We now ask which of 13 crystals of space group R32 that contain oxygen has a minimum direct gap of 2.382 eV, within 0.100 eV, calculating the minimum direct gap for one candidate at a time with PBEsol in GPAW. The geometries entering these calculations come from a prior relaxation with PBE.

The table below lists the mean atomic mass of every candidate, which is known in advance.

```
candidate,mean atomic mass (u)
LaLu2YO6,67.38
LaAl2BiO6,49.78
Be2TlBO3F2,35.47
ScGaO3,32.54
HfCdO3,67.78
Ca2SiCO6,21.62
KBe2BO3F2,17.10
LuGaO3,58.54
GaInO3,46.51
SrSc2SnO6,39.22
YAl2BiO6,44.78
LaYAl2O6,37.78
SrZrFe2O6,38.65
```

Earlier results for crystals of space group R32 that contain oxygen show that those with a higher mean atomic mass mostly have a smaller minimum direct gap, and this guides our choice among the candidates. The search opens with LuGaO3, whose calculated minimum direct gap is 2.750 eV. This is too high, so a crystal with a higher mean atomic mass is chosen next: LaLu2YO6, with a mean atomic mass of 67.38 u. It gives 3.330 eV. Against the rule of thumb, the result for LaLu2YO6 moved away from the target, so the mean atomic mass alone does not settle the matter. We proceed with the next step. As the last result is too high, we pick HfCdO3, whose mean atomic mass of 67.78 u is higher, and find 2.405 eV. Since this is within the tolerance of the target, this crystal is the one we were looking for.